Finding the biaxial strain in the (001) plane that gives MoSiGe (I4mm) its target volume per atom

The question for MoSiGe (I4mm) is at which biaxial strain in the (001) plane its volume per atom reaches 14.635 Å³, within 0.050 Å³. We answer it with PET-MAD-S 1.6 calculations in UPET. Keep in mind that the calculations can only be done at -2, -1, 0, +1 and +2 %.

At -1 %, the first result is 13.900 Å³. So far the result is too low. We know that stretching a crystal usually gives it more volume, so that points to +1 % as the next setting. It gives 14.364 Å³. From the last two runs, a linear estimate lands at about +2.2 %. The closest setting we can use is +2 %. Result: 14.630 Å³. The search ends here, since this is within the tolerance. Total: three runs.